Calculations with PBEsol in VASP are used to locate the pressure at which GaInSb2 (P3m1) has a lattice parameter c of 7.180 Å, within 0.010 Å. Calculations are available only at 0, 1.5, 3, 4.5 and 6 GPa.

Beginning at 0 GPa, the calculation returns 7.354 Å.

So far the value is too high. It is known that pressure usually shortens the lattice parameters. The next run accordingly used 1.5 GPa and obtained 7.289 Å.

A straight line through the last two runs reaches the target at about 4.0 GPa. The nearest available setting is 4.5 GPa, which gives 7.182 Å.

The value falls within the tolerance, which ends the search after three runs.

Every run mentioned above appears in the following table, ordered as the runs were carried out.

```
pressure (GPa)	c (Å)
0	7.354
1.5	7.289
4.5	7.182
```